We go through 13 films with (11-20) faces that contain sulfur one at a time, computing the ionisation energy with r2SCAN in VASP, until one lands within 0.1 eV of 5.4 eV.

Below, the table gives each candidate with its mean nearest-neighbour distance from earlier calculations.

| candidate | crystal structure | film | mean nearest-neighbour distance (Å) |
|---|---|---|---|
| Ga4CdSb4S(11-20) | R3m | 4.3 Å | 2.521 |
| Cd2SeS(11-20) | P3m1 | 8.4 Å | 2.527 |
| CdPb4Te4S(11-20) | R3m | 6.6 Å | 2.854 |
| Ga4CdAs4S(11-20) | R3m | 8.0 Å | 2.409 |
| MgCdSeS(11-20) | P3m1 | 6.2 Å | 2.467 |
| MgBeHgS3(11-20) | P3m1 | 7.7 Å | 2.242 |
| CdPbTeS(11-20) | R3m | 6.3 Å | 2.681 |
| MgPbSeS(11-20) | P-6m2 | 7.9 Å | 2.642 |
| NaS(11-20) | P6_3/mmc | 6.7 Å | 2.437 |
| ZnS(11-20) | R3m | 5.7 Å | 2.271 |
| Be4CdSe2S3(11-20) | R3m | 5.4 Å | 2.117 |
| Pb3Se2S(11-20) | P-3m1 | 6.4 Å | 2.845 |
| Zr2HfS6(11-20) | P-3m1 | 7.0 Å | 2.465 |

Within films with (11-20) faces that contain sulfur, earlier results show that a larger mean nearest-neighbour distance mostly means a lower ionisation energy. The search relies on this rule for these crystals only. Starting candidate Zr2HfS6(11-20). Result: 6.1 eV. We need a lower value and turn to CdPbTeS(11-20), with a larger mean nearest-neighbour distance of 2.681 Å. It returns 5.2 eV. A straight line through the last two results puts the target at a mean nearest-neighbour distance of about 2.633 Å. Of the candidates left, MgPbSeS(11-20) comes nearest (2.642 Å) and gives 5.4 eV. This crystal fits 5.4 eV, so the search closes after three runs.